At which pressure does the minimum direct gap of WMoS4 (Pmma) come to 1.467 eV, within 0.007 eV? The question is addressed by calculations with optB88-vdW, carried out in CP2K. Structural relaxation preceded the calculations and was carried out with PBE+D3(BJ). Calculations are available only at 0, 1, 2, 3 and 4 GPa, so the question can be answered only for these settings.

The search begins at 4 GPa, where the result is 1.330 eV. Because the opening run at the extreme end of the range already produced a value below the target, the search could move in one direction only. At 3 GPa the result was 1.358 eV. A linear estimate based on the last two results gives about −0.9 GPa. At 0 GPa, the nearest available setting, the value is 1.465 eV. With this value inside the tolerance, no further runs are needed.